### Finding the biaxial strain in the (111) plane at which NaBr (rock salt) reaches a wanted minimum direct gap

This search targets a minimum direct gap of 5.209 eV (within 0.002 eV) for NaBr (rock salt), varying the biaxial strain in the (111) plane. All runs use HSE06 in Quantum ESPRESSO. Before the calculations, the structures were relaxed using PBE. Runs can be performed at -1.5, -0.75, 0, +0.75 and +1.5 %, but not at any intermediate setting.

Starting at 0 %, we obtain 5.198 eV. That is below the target. A second run, at −0.75 %, gives 5.204 eV and shows the direction. Fitting a straight line to the last two runs gives about −1.38 %. Running at −1.5 %, the nearest setting, yields 5.208 eV. That result meets the target of 5.209 eV within the tolerance, and we stop after three runs.

The table below lists all runs described above, in the order in which they were made.

| strain (%) | minimum direct gap (eV) |
|---|---|
| 0 | 5.198 |
| −0.75 | 5.204 |
| −1.5 | 5.208 |